Here we search 11 crystals that contain tin for a Young's modulus of 90 GPa. The tolerance is 6 GPa. We calculate one candidate after the other with MACE-MPA-0 in MACE. The table below lists the formation energy for every candidate, taken from earlier calculations.

```
candidate,structure,formation energy (eV/atom)
Si5Sn2C,Cm,0.27
Si7SnC8,F-43m,-0.09
Sc2SiSnO7,Cm,-2.93
Ca3SnO,Pm-3m,-1.69
SrCaSn2O6,Fm-3m,-2.28
InPtSn,Pmmn,-0.50
Cu3AuSn4,P-3m1,-0.07
Ba2CaSn3O9,P4/mmm,-2.30
CaMgSn2O6,R3,-2.32
Hf2SiSnO8,I-4m2,-2.91
In2GeSnO7,Cm,-1.73
```

Earlier results for crystals that contain tin show that those with a higher formation energy mostly have a lower Young's modulus. We use this to guide the choice.

1. The first candidate is Si7SnC8. Its Young's modulus comes out as 335 GPa.
2. Too high. The next candidate should have a higher formation energy. We choose Si5Sn2C, whose formation energy is 0.27 eV/atom, and get 55 GPa.
3. A linear estimate through the last two points gives a formation energy of about 0.23 eV/atom. Among the remaining crystals, Cu3AuSn4 is nearest (-0.07 eV/atom). We get 60 GPa.

So far the results point to a window. The wanted crystal should have its formation energy between -0.09 eV/atom and -0.07 eV/atom. That follows from the data and from the rule we searched by. But no untried candidate sits in that window, so the search closes empty. Closest so far: Cu3AuSn4, with 60 GPa.